## Adjusting the share of Na replaced by Rb to reach a target lattice parameter a in NaF (rock salt)

I looked for the share of Na replaced by Rb at which NaF (rock salt) has a lattice parameter a of 5.311 Å, allowing 0.050 Å either way, using AM05 in SIESTA. The calculations can only be carried out at 0, 25, 50, 75 and 100 %, so the answer is limited to these settings.

The starting point was 25 %, where the result was 5.072 Å. This value is too low. As one run does not show which way to go, I tried 0 % next, which gave 4.682 Å. A linear estimate from the last two runs places the target at about 40 %. I ran the nearest available setting, 50 %, and obtained 5.312 Å. With this result the target is met within the tolerance, after three runs.